The target was a band gap of 4.61 eV for BaBrF (P4/nmm), with a tolerance of 0.01 eV, and the setting to find was the strain along [110] under uniaxial stress. All runs used PBEsol in VASP 6.6.1. I was limited to runs at -2.4, -1.2, 0, +1.2 and +2.4 %, so no intermediate settings were tried.

The first run, at +2.4 %, gave 4.71 eV. The result from the first run, made at an end setting, was too high. Because no setting existed past that end, the search could only continue in one direction, and 0 % gave 4.66 eV.

A linear estimate from the previous two points gave about −2.4 %. I ran the nearest available setting, −2.4 %, which gave 4.57 eV. The last two runs, joined by a straight line, pointed to about −1.3 %. The closest setting I could use was −1.2 %, and it gave 4.61 eV. With that run inside the tolerance, the search was complete after four runs.

For reference, these were all the runs, in the order they were done:

| strain (%) | band gap (eV) |
|---|---|
| 2.4 | 4.71 |
| 0 | 4.66 |
| −2.4 | 4.57 |
| −1.2 | 4.61 |